This entry seeks the share of Ti replaced by Nb at which Ti2SiGe (Cmmm) has a lattice parameter c of 7.541 Å. A deviation of 0.002 Å is accepted. The runs use PBEsol in GPAW. Only the settings 0, 6.25, 12.5 and 25 % are available for runs.

Run one is at 25 %. It gives 7.508 Å. The opening run used the extreme setting at one end. Its value lay below the target. The remaining candidates all lie on one side of it. Of these, 6.25 % comes next. It yields 7.531 Å. The direction was right, the step too short. A run at 0 % goes further. The result is 7.542 Å. This lies within the tolerance, and the search ends. By interpolation, the value of 7.541 Å lies at about 0.57 %.